Our aim was to locate the biaxial strain in the (010) plane at which MgGeN2 (P2_1/c) has an in-plane stress of 3.87 GPa, allowing a deviation of 0.40 GPa, and we did this through a series of revTPSS calculations in VASP. The calculations could only be carried out at -2, -1, +1 and +2 %, so the answer has to be read from these settings.

A first run at +1 % yielded 1.84 GPa. The value obtained so far was too low, and since more stretching needs more tensile stress, the search moved to +2 %, which gave 3.80 GPa. That is close enough to the target of 3.87 GPa, and no further runs were needed.